Calculations with GFN1-xTB in tblite are used to locate the biaxial strain in the (0001) plane at which the volume per atom of WMoSe3S (P3m1) reaches 19.79 Å³ to within 0.10 Å³. Runs are limited to -3, -1.5, 0, +1.5 and +3 %, and no intermediate settings are available.

We begin at -3 %, which gives 17.82 Å³. Physically, stretching a crystal usually gives it more volume. As the value so far is too low, the next run was made with 0 %, which yields 18.78 Å³. Drawing a straight line through the two most recent points gives about +3.2 % for the target. The closest setting we can use is +3 %, and it yields 19.75 Å³. With this, the target of 19.79 Å³ is met within the tolerance, and the search stops here.